### Selection by volume per atom among crystals of three elements

The volume per atom of 9 crystals of three elements is calculated one candidate at a time, with r2SCAN+D4+SOC in the unnamed code, until one comes within 0.800 Å³ of 22.392 Å³.

For each candidate, the mean atomic mass is known in advance. The values are:

```
candidate	structure	mean atomic mass (u)
Zn2AsBr	R3m	71.4
AsPTe3	C2/m	97.7
CdH6C2	P2_1/c	15.8
H9C14I	Pnma	12.7
Zn2PCl	P3m1	49.3
Sb2TeSe2	R3m	105.8
SbAsTe3	C2/m	115.9
AlHO2	Pmn2_1	15.0
BiAsTe3	C2/m	133.3
```

Previous results for crystals of three elements show mean atomic mass and volume per atom rising together in most cases, those with a higher mean atomic mass having a larger volume per atom. This was used to direct the search.

The first calculation, for CdH6C2, yields a volume per atom of 10.136 Å³.

The result lies below the target, so Zn2AsBr, whose mean atomic mass is higher at 71.4 u, is calculated next. It yields 25.017 Å³.

A linear estimate based on the two most recent results suggests a mean atomic mass near 61.6 u. Calculated next is Zn2PCl, the nearest remaining at 49.3 u, giving 22.084 Å³.

As the result lies within the tolerance, the search ended with this crystal.